The band gap of Zr3TiO8 (C222) was to be brought to 2.910 eV, within 0.005 eV, by choice of the biaxial strain in the (100) plane. The runs used PBEsol in Quantum ESPRESSO. Only the settings -2.25, -1.5, -0.75 and 0 % were available for the runs.

The run at 0 % came first and gave 2.972 eV. With the first run already at the end of the available settings and its result too high, only one side was left to search. The run at -1.5 % followed and gave 2.913 eV. The value lay within the tolerance, which ended the search.